Calculations in CP2K 2026.2 with PBE give the formation energy of one candidate at a time. The search covers 15 crystals that contain tungsten. The target is -0.42 eV/atom, within 0.06 eV/atom.

For every candidate, the mean atomic mass is known in advance:

```json
[
  {"candidate": "Hf3Ta2WN6", "structure": "P-6", "mean atomic mass (u)": 97.1},
  {"candidate": "W5Si9Ge", "structure": "Fmm2", "mean atomic mass (u)": 83.0},
  {"candidate": "VWSi3Ge", "structure": "Amm2", "mean atomic mass (u)": 65.3},
  {"candidate": "AlW3", "structure": "R-3m", "mean atomic mass (u)": 144.6},
  {"candidate": "HfMnW", "structure": "Imma", "mean atomic mass (u)": 139.1},
  {"candidate": "TiW2", "structure": "CdI2 type", "mean atomic mass (u)": 138.5},
  {"candidate": "Ti3WCN", "structure": "Imm2", "mean atomic mass (u)": 58.9},
  {"candidate": "HfWC", "structure": "Pnma", "mean atomic mass (u)": 124.8},
  {"candidate": "Ta2Nb2WB5", "structure": "R-3m", "mean atomic mass (u)": 78.6},
  {"candidate": "W7Mo", "structure": "C2/m", "mean atomic mass (u)": 172.9},
  {"candidate": "NbW7", "structure": "P-4m2", "mean atomic mass (u)": 172.5},
  {"candidate": "Hf3WSi5Ge3", "structure": "P2", "mean atomic mass (u)": 89.8},
  {"candidate": "Nb2V2WMo", "structure": "C2/m", "mean atomic mass (u)": 94.6},
  {"candidate": "ZrWO5", "structure": "Pmn2_1", "mean atomic mass (u)": 50.7},
  {"candidate": "Ti2W2Si3Ge", "structure": "Pm", "mean atomic mass (u)": 77.5}
]
```

We can use a trend here. Earlier results for crystals that contain tungsten show that the formation energy is mostly higher where the mean atomic mass is higher. This points to the next candidate.

1. We start with W7Mo. The result is 0.00 eV/atom.
2. That is too high. So a crystal with a lower mean atomic mass comes next: AlW3, whose mean atomic mass is 144.6 u. It gives 0.18 eV/atom.
3. The result for AlW3 moved away from the target. The rule of thumb failed here. Mean atomic mass is not all that counts. The search goes on. Since the result exceeds the target, the next choice is Hf3Ta2WN6, whose mean atomic mass of 97.1 u is lower. It yields -1.32 eV/atom.
4. By a straight line through the last two points, the target needs a mean atomic mass near 125.6 u. HfWC is closest, at 124.8 u, and gives -0.45 eV/atom.

This is within the tolerance. It is the crystal we were looking for.